Reaching a target longitudinal speed of sound in TaAs (I4_1md) by varying the pressure

To find the pressure at which TaAs (I4_1md) has a longitudinal speed of sound of 5.35 km/s, within 0.02 km/s, a series of PBEsol calculations was run in VASP 6.6.1. Runs can be performed at 0, 4, 8 and 12 GPa, and at no settings in between.

We start at 0 GPa, where the calculation yields 5.11 km/s. The opening run sat at one end of the available settings, and the value it produced was too low. The remaining candidates all lie on one side, so 8 GPa comes next. Its result is 5.35 km/s. Since this falls within the tolerance, the search is finished.